Biaxial strain in the (0001) plane as a control parameter for the mean nearest-neighbour distance of Al2GaAsP2 (P3m1)

This protocol describes a search for the biaxial strain in the (0001) plane at which the mean nearest-neighbour distance of Al2GaAsP2 (P3m1) equals 2.3616 Å within 0.0008 Å. All runs use LDA in CP2K 2026.2. In this protocol, the allowed settings are fixed to 0, +1, +2 and +3 %. Intermediate settings cannot be run.

At +1 %, the first calculation gives 2.3668 Å.

Known from physics: stretching a crystal usually moves its atoms apart. With the current value too high, the search moves to 0 % and obtains 2.3611 Å.

With this, the target of 2.3616 Å is met within the tolerance, and the search stops.